What strain along [0001] under uniaxial stress brings the mean nearest-neighbour distance of ReB2 (P6_3/mmc) to 1.961 Å, within 0.001 Å? This was settled by calculations with PBE, using GPAW. Only -1, -0.5, 0, +0.5 and +1 % are available as settings for these runs.

At +1 %, the first run gave 1.966 Å.

The run so far gave a value that is too high, and stretching a crystal usually moves its atoms apart. This points towards +0.5 %, which was run next and gave 1.963 Å.

By a linear estimate through the last two runs, about +0.17 % would be needed. At 0 %, the nearest setting available, 1.961 Å was obtained.

The target of 1.961 Å is met within the tolerance, so no further runs were needed.